Finding the biaxial strain in the (010) plane that gives Ge2SiN4 (P2_1/m) the wanted band gap

For Ge2SiN4 (P2_1/m), the band gap should come to 2.75 eV, within 0.01 eV, and the task is to find the biaxial strain in the (010) plane that does this. Calculations are made with PBE in VASP. Runs are possible only at the following settings: -2.4, -1.6, -0.8 and 0 %.

Starting at 0 %, the calculation gives 2.53 eV. The value from the first run, taken at an end of the range, was too low. The settings left to try all lie on the same side of it. Of these, -0.8 % is next, with a result of 2.65 eV. From the last two runs, a linear estimate gives -1.47 %. The closest setting available is -1.6 %, and it gives 2.75 eV. The result is within the tolerance, so no further runs are needed. The search took three runs in total.